Among 10 crystals of three elements, I looked for a density of 7.5 g/cm³ to within 0.2 g/cm³, calculating one candidate at a time with PET-OMat-S in UPET.

Here is the mean atomic mass of each candidate, known in advance:

```
candidate	mean atomic mass (u)
Mg3NiC4 (Immm)	22
InAuSn (half-Heusler)	144
TaW2Ge6 (C222)	109
VCrS4 (Cmmm)	39
ZnNi2O4 (I4_1/a)	35
Y2Hf2O7 (Fd-3m)	59
ZrNiGe2 (P4/nmm)	74
InB3N4 (P-43m)	25
ZnSO4 (I-4)	27
ZrSiGe2 (Amm2)	66
```

To pick the next candidate, I leaned on a pattern seen in earlier results for crystals of three elements: where the mean atomic mass is higher, the density is mostly higher as well.

1. The first candidate is InAuSn, and its density comes out as 9.3 g/cm³.
2. The value is too high, so the next candidate has a lower mean atomic mass: TaW2Ge6, at 109 u, giving 11.5 g/cm³.
3. The result for TaW2Ge6 moved away from the target, against the rule of thumb, so the mean atomic mass is not all that counts. I carried on with the search. Since the value is too high, I chose Y2Hf2O7, with a mean atomic mass of 59 u, which is lower. The result is 7.4 g/cm³.

So this is the crystal the search was meant to find.